We look for the biaxial strain in the (0001) plane that brings the volume per atom of Ti (hcp) to 17.59 Å³, within 0.02 Å³, using PBE calculations in the unnamed plane-wave code. The accessible settings are limited to 0, +0.5, +1 and +1.5 %.

The search starts at 0 %, which gives 17.40 Å³.

+1 % is chosen next, because the value is too low and stretching a crystal usually gives it more volume. It gives 17.59 Å³.

The result is close enough to 17.59 Å³, and the search is complete after two runs.